# Searching crystals of space group P4mm for a wanted maximum atomic spin moment

Out of 8 crystals of space group P4mm, which one has a maximum atomic spin moment of 1.471 μB (within 0.070 μB)? To find out, we calculated the maximum atomic spin moment for the candidates one after the other, using PBE in CP2K 2026.2.

From earlier calculations we already know the volume per atom for every candidate. These values are shown here:

```
candidate   volume per atom (Å³)
TiTaCoRu                    14.7
MnAlCoCu                    12.6
Fe2Cu2SbAs                  15.5
AlGaCoPd                    13.3
VAlCoCu                     12.4
AlCoCu2                     12.0
CoRuSiGe                    13.2
Al2CoCu                     13.0
```

To pick candidates, we used a trend from earlier results for crystals of space group P4mm. There, a larger volume per atom mostly comes with a larger maximum atomic spin moment.

First we calculated AlGaCoPd: 0.824 μB. This is lower than we want, so we went to TiTaCoRu, whose volume per atom of 14.7 Å³ is larger. We get 1.433 μB. This meets the target: TiTaCoRu gives 1.433 μB, which is close enough to 1.471 μB. We needed two runs in total.